To determine the pressure at which InAsO4 (Cmmm) attains a density of 6.270 g/cm³, within 0.020 g/cm³, a series of PET-OMat-S calculations was carried out in UPET. Only the settings 0, 2.5, 5 and 10 GPa can be examined, as the runs are restricted to these values.

The value obtained at 10 GPa, the starting point, is 6.431 g/cm³. Because pressure raises the density, a result that is too high points to the side of the range where 2.5 GPa lies, and the run at that setting gave 6.176 g/cm³.

A linear estimate based on the two most recent runs places the target near 5.3 GPa, so the next calculation is made at 5 GPa, the closest available setting. It yields 6.266 g/cm³. This is close enough to the target of 6.270 g/cm³, and the search ended after three runs.